A search was made for the biaxial strain in the (001) plane at which the minimum direct gap of HfTeF2 (P4/mmm) equals 1.055 eV to within 0.010 eV, using B3LYP as implemented in VASP. The atomic positions and cell shapes had been optimized beforehand with PBEsol. Calculations are available only at -2, -1, 0, +1 and +2 %, so the search is confined to these settings.

The first calculation, at 0 %, gives 0.992 eV. This is too low, and a single run does not show in which direction to move, so a second calculation is made at +2 %. It gives 1.116 eV. A linear estimate based on the two most recent runs places the target near +1.0 %, so the next calculation is made at +1 %, the closest available setting. It yields 1.056 eV. This is close enough to the target of 1.055 eV, and the search ended after three runs.